Which of 14 crystals of space group Cmmm that contain oxygen has a shear modulus of 135.06 GPa within 4.00 GPa? To answer this, the shear modulus was calculated candidate by candidate using PET-MAD-S 1.6 in UPET.

The table below lists the mean nearest-neighbour distance of each candidate as known from earlier calculations.

```
candidate  mean nearest-neighbour distance (Å)
GeSnO4                                    1.92
IrWO4                                     1.97
TiSeO4                                    1.98
ZrSiO4                                    1.84
BiSbO4                                    2.05
NbWO4                                     1.99
SiGeO4                                    1.80
MoTe2O9                                   1.90
NbInS2O2                                  2.16
TiSiO4                                    1.82
VGaO4                                     1.88
RuWO4                                     1.96
WMoS2O2                                   2.13
HfGeO4                                    1.93
```

For crystals of space group Cmmm that contain oxygen, earlier results indicate that the shear modulus tends to be lower when the mean nearest-neighbour distance is larger. This was used to select the next candidate. Starting with SiGeO4, the shear modulus comes out as 180.16 GPa. Since the value exceeds the target, HfGeO4 was taken next because of its larger mean nearest-neighbour distance of 1.93 Å. The result is 127.75 GPa. Since the value falls short of the target, MoTe2O9 was taken next because of its smaller mean nearest-neighbour distance of 1.90 Å. The result is 113.31 GPa. Against the rule of thumb, MoTe2O9 lies further from the target. Other factors than the mean nearest-neighbour distance evidently matter. The search continues. To raise the result, a candidate with a smaller mean nearest-neighbour distance was selected: ZrSiO4, with 1.84 Å. It gives 136.70 GPa. With this result within the tolerance, the search is complete. It required four runs.